**Tuning the electron affinity of Al2InN3 (P3m1) by thickness of a film with (11-20) faces**

We look for the thickness of a film with (11-20) faces at which the electron affinity of Al2InN3 (P3m1) reaches 4.300 eV, within 0.004 eV, using LDA in SIESTA. The structures had been relaxed beforehand with PBE. Any run has to use one of 4.9, 6.5, 8.1 and 9.8 Å.

At 6.5 Å, the first result is 4.309 eV. That is too high, and one run does not show which way to go, so a second run follows at 8.1 Å. It gives 4.300 eV. Target reached: 8.1 Å gives 4.300 eV, using two runs in total.